We search 13 crystals that contain titanium for a degree of spin polarisation near the Fermi level of 79.37 %, allowing 3.00 %. One candidate at a time is calculated with LAK in VASP. Before these calculations, all structures were relaxed with a different method, PBE.

Each candidate comes with its mean atomic mass, which is already known:

| candidate | mean atomic mass (u) |
|---|---|
| TiAu (Pmma) | 122.4 |
| BaHfTi2O6 (P4/mmm) | 50.8 |
| TiAlNiCu (P4mm) | 49.3 |
| Sr2TiMoS6 (I4/m) | 51.1 |
| KTiTeO (Pmm2) | 57.6 |
| TiAl2Co2 (I4/mmm) | 43.9 |
| YTiO3 (P3m1) | 37.0 |
| TiVO4 (I-4m2) | 27.1 |
| TiNbO4 (I-4m2) | 34.1 |
| TiAlCoAg (P4mm) | 60.4 |
| TiAl2Pt (Heusler) | 74.2 |
| TiNbO4 (Imm2) | 34.1 |
| TiAlCoNi (P4mm) | 48.1 |

Earlier results for crystals that contain titanium show that those with a higher mean atomic mass mostly have a lower degree of spin polarisation near the Fermi level. This guides the choice of the next candidate.

First comes TiAlCoAg, whose degree of spin polarisation near the Fermi level is 44.11 %.

The result is too low. With a lower mean atomic mass of 34.1 u, TiNbO4 (I-4m2) is next and gives 79.66 %.

This is the crystal sought. It was found after two runs.